# The biaxial strain in its plane that gives MoSeS (single layer) a chosen maximum zone-centre phonon frequency without LO shift

This entry finds the biaxial strain in its plane at which the maximum zone-centre phonon frequency without LO shift of MoSeS (single layer) reaches 371.6 cm⁻¹, within 1.0 cm⁻¹. Calculations with CHGNet 0.3.0 in the chgnet package supply each value. Only the settings 0, +0.5, +1 and +2 % are available for this search.

A first run at 0 % returns 380.3 cm⁻¹.

The first result, from a setting at the end of the range, lies above the target. The remaining settings all lie on one side, and the search picks +0.5 % from them. This run returns 371.6 cm⁻¹.

The value falls within the tolerance of the target, which ends the search.